Calculations with AM05 in Quantum ESPRESSO 7.5 were used to establish at which strain along [0001] under uniaxial stress the volume per atom of MgZnO2 (R-3m) comes to 9.486 Å³, with a tolerance of 0.008 Å³. No settings other than -3, -2, -1 and 0 % are accessible in the calculations.

Starting at -1 % gave 9.534 Å³.

Because stretching a crystal usually gives it more volume, a result that is too high indicates on which side the next setting lies. -2 % was therefore run, giving 9.484 Å³. The required value of 9.486 Å³ is reproduced within the tolerance. No further settings were tried.